Task: find the strain along [010] under uniaxial stress at which Hf2TiNbO8 (P2) has a transverse strain of 0.298 %, give or take 0.070 %. Each run uses PBEsol in VASP. The available settings are -1.5, -0.75, +0.75 and +1.5 %. No others can be run.

Run one, at +0.75 %, returns −0.332 %. So far the value is too low. Since a crystal that is stretched in one direction usually shrinks across it, the search moves to −1.5 %. The result is 0.674 %. From the last two runs, a linear estimate gives roughly −0.66 %. The closest setting we can use is −0.75 %. There the value is 0.338 %. The result falls within the tolerance. No further runs are needed.